**Selecting crystals with the antifluorite structure by maximum zone-centre phonon frequency without LO shift**

Which of 14 crystals with the antifluorite structure has a maximum zone-centre phonon frequency without LO shift of 163.7 cm⁻¹, within 10.0 cm⁻¹? Candidates are calculated one after another with r2SCAN in VASP. Earlier calculations give the bulk modulus of each candidate, as listed below.

| candidate | bulk modulus (GPa) |
|---|---|
| Rb2Se | 15 |
| Al2Au | 119 |
| Mg2Cu | 49 |
| Al2Ir | 153 |
| Be2C | 204 |
| Al2Pd | 121 |
| Al2Pt | 143 |
| Al2Co | 127 |
| Pd2Si | 176 |
| Ga2Pt | 136 |
| In2Pt | 108 |
| Mg2C | 100 |
| Ir2P | 303 |
| Ba2Si | 23 |

Earlier results for crystals with the antifluorite structure show that those with a higher bulk modulus mostly have a higher maximum zone-centre phonon frequency without LO shift. This guides the choice among the candidates. The first candidate is Al2Co, with a maximum zone-centre phonon frequency without LO shift of 333.2 cm⁻¹. With the result too high, Ba2Si is chosen for its lower bulk modulus of 23 GPa. It returns 164.7 cm⁻¹. This crystal matches the target of 163.7 cm⁻¹ and is the one that was looked for. The search ends after two runs.